**Finding the biaxial strain in the (0001) plane that gives ZrHf2MoN4 (P3m1) the wanted strain normal to the plane**

Using PET-OMat-S in UPET, I vary the biaxial strain in the (0001) plane until the strain normal to the plane of ZrHf2MoN4 (P3m1) is 0.82 % to within 0.20 %. The settings open to me are -2, -1, +1 and +2 %, and nothing else.

At +2 % the result is -1.50 %. So far the result is too low. I know that a crystal that is stretched in a plane usually gets thinner across it, so the next setting to try was +1 %. It gave -0.77 %. The linear estimate from the last two runs is about -1.2 %. I used -1 %, the closest setting, and got 0.77 %. Good enough: the result is within tolerance, and I made three runs in total.